Among 11 crystals of space group R3m that contain phosphorus, we seek one whose minimum direct gap is 0.459 eV, to within 0.030 eV. Each candidate is calculated in turn with WC, using SIESTA. Before these calculations, the structures were relaxed with a different method, r2SCAN. We have at our disposal the mean atomic mass of each candidate, listed in the table below.

```
candidate   mean atomic mass (u)
Al2In2AsP3                 56.43
GaSiP                      42.93
Al2GaIn2P5                 50.82
AlGa3As2P2                 55.99
ZnIn4P4S                   68.06
AlSiP                      28.68
AlGaIn2P4                  56.28
GaIn3P4                    67.26
InSiP                      57.96
Ga2In2AsP3                 67.12
AlIn3As2P2                 72.90
```

For crystals of space group R3m that contain phosphorus, earlier results indicate that the minimum direct gap is mostly smaller where the mean atomic mass is higher. The choice of candidate is guided accordingly.

The first calculation, for AlGaIn2P4, yields a minimum direct gap of 0.963 eV. The value lies above the target, which points to a crystal with a higher mean atomic mass. For ZnIn4P4S, with 68.06 u, the result is 0.575 eV. Assuming a straight-line relation between the last two results, we arrive at a mean atomic mass of about 71.58 u. Taking AlIn3As2P2, at 72.90 u the nearest remaining, we find 0.464 eV. The value is within the tolerance of the target, and this crystal is the one sought.